The task is to find, among 11 films with (100) faces, a crystal whose work function is 4.807 eV to within 0.040 eV. Candidates are computed one by one with PBEsol in VASP 6.6.1.

From earlier calculations, the candidates have these values of mean nearest-neighbour distance:

```json
[
  {"candidate": "TaWSi4(100)", "crystal structure": "Cmmm", "film": "6.9 Å", "mean nearest-neighbour distance (Å)": 2.57},
  {"candidate": "NbSiAs(100)", "crystal structure": "P4/nmm", "film": "10.4 Å", "mean nearest-neighbour distance (Å)": 2.56},
  {"candidate": "CuAg2Sn(100)", "crystal structure": "Pmn2_1", "film": "6.9 Å", "mean nearest-neighbour distance (Å)": 2.78},
  {"candidate": "Hf2Cu(100)", "crystal structure": "I4/mmm", "film": "4.7 Å", "mean nearest-neighbour distance (Å)": 2.74},
  {"candidate": "ZrTi(100)", "crystal structure": "Pmmn", "film": "9.2 Å", "mean nearest-neighbour distance (Å)": 2.84},
  {"candidate": "Al2CoNi(100)", "crystal structure": "P2_1", "film": "4.6 Å", "mean nearest-neighbour distance (Å)": 2.34},
  {"candidate": "Fe3NiP2(100)", "crystal structure": "Pmn2_1", "film": "7.0 Å", "mean nearest-neighbour distance (Å)": 2.21},
  {"candidate": "Co2Sb(100)", "crystal structure": "P4/nmm", "film": "3.7 Å", "mean nearest-neighbour distance (Å)": 2.39},
  {"candidate": "InAu3(100)", "crystal structure": "I4/mmm", "film": "4.1 Å", "mean nearest-neighbour distance (Å)": 2.81},
  {"candidate": "W2Mo3(100)", "crystal structure": "C2/m", "film": "12.8 Å", "mean nearest-neighbour distance (Å)": 2.62},
  {"candidate": "Al2NiCu(100)", "crystal structure": "Imm2", "film": "4.1 Å", "mean nearest-neighbour distance (Å)": 2.42}
]
```

For films with (100) faces, previous results suggest that the work function is mostly smaller where the mean nearest-neighbour distance is larger. The choice is guided by this.

Our first choice is TaWSi4(100). Its work function is 4.323 eV. The result lies below the target. We therefore move to Al2CoNi(100), with a smaller mean nearest-neighbour distance of 2.34 Å, and obtain 4.687 eV. The linear estimate from the last two results places the target near a mean nearest-neighbour distance of 2.26 Å. The closest remaining candidate is Fe3NiP2(100), at 2.21 Å, which yields 4.798 eV. That matches 4.807 eV within the tolerance, so this crystal is the one sought, found after three runs.